Task: pick out, from 15 crystals that contain iron, one with a density of states near the Fermi level of 1.2 states/eV per atom (within 0.1 states/eV per atom). The density of states near the Fermi level comes from PBE runs in Quantum ESPRESSO, one crystal per run. The table shows the mean nearest-neighbour distance for every candidate, taken from earlier calculations.

```
candidate           mean nearest-neighbour distance (Å)
FeNi2Rh (Pmm2)                                    2.531
Fe2Co2N (P4/mmm)                                  2.022
SrCaFe2O4 (I4/mmm)                                2.104
LiScFe2O4 (P4/mmm)                                2.004
FePt3 (Cu3Au type)                                2.766
FeNiB (Fmmm)                                      2.135
FePtSb (P-62m)                                    2.682
FeCo2 (I4/mmm)                                    2.459
Nb3V3Fe2 (R3m)                                    2.594
Fe3Ni2 (I4/mmm)                                   2.501
CrFeNi3Pt3 (P-4m2)                                2.602
LaFeSO2 (P4/mmm)                                  2.223
ZnFe3C (Pm-3m)                                    2.038
Fe2Ni3 (Immm)                                     2.498
MnFeCoPd (P4mm)                                   2.513
```

Earlier work on crystals that contain iron helps here. In those crystals, the density of states near the Fermi level mostly rises as the mean nearest-neighbour distance rises. So we pick candidates accordingly.

1. First up is Nb3V3Fe2, with a result of 0.8 states/eV per atom.
2. The value falls short. We choose FePtSb next, since its mean nearest-neighbour distance, 2.682 Å, is larger. It gives 1.2 states/eV per atom.

So this crystal is the one sought. We stop here.